Here we want to know what pressure brings the density of Co2PF (R-3m) to 7.236 g/cm³, within a tolerance of 0.010 g/cm³. Each step is a calculation with LDA using CP2K 2026.2. In this tutorial, the only settings we can run are 0, 2, 4 and 6 GPa.

To begin, a run at 6 GPa yields 7.310 g/cm³. So far the value is too high. Since pressure raises the density, the next setting should lie on the side this points to, so we try 2 GPa. It gives 7.169 g/cm³. Next, we draw a straight line through the last two points. It meets the target near 3.9 GPa, so we run at 4 GPa, the closest setting, and get 7.242 g/cm³. Here the result matches the target of 7.236 g/cm³ within the tolerance, and the search ends.